The search runs over 12 crystals of space group P4mm that contain silver. The target maximum zone-centre phonon frequency without LO shift is 295.49 cm⁻¹, within 6.00 cm⁻¹. One candidate at a time gets a PET-OMat-S calculation in UPET.

The table below lists the bulk modulus for each candidate. These values come from earlier calculations.

```
candidate    bulk modulus (GPa)
Al3CoAgPt                   133
Cd3CoAgPd3                   94
Fe2Co3Ag3                   122
Ti2CuAg                     117
CoCu2Ag3                    113
Co2NiAg                     148
Al3NiAgIr                   143
Ti2Al3AgRu4                 156
HfTiAg3                     114
TiAgRuW                     147
TiCoCuAg                    125
Cd3CoNi3Ag                   93
```

We can lean on earlier results for crystals of space group P4mm that contain silver. In those, the maximum zone-centre phonon frequency without LO shift is mostly higher where the bulk modulus is higher. So we pick candidates with that in mind.

We calculate Al3NiAgIr first and get 372.16 cm⁻¹.

The value is above the target. Next comes a crystal with a lower bulk modulus: Ti2CuAg, at 117 GPa. Its result is 294.38 cm⁻¹.

That is close enough to the target. This crystal is the one, and it took two runs to find.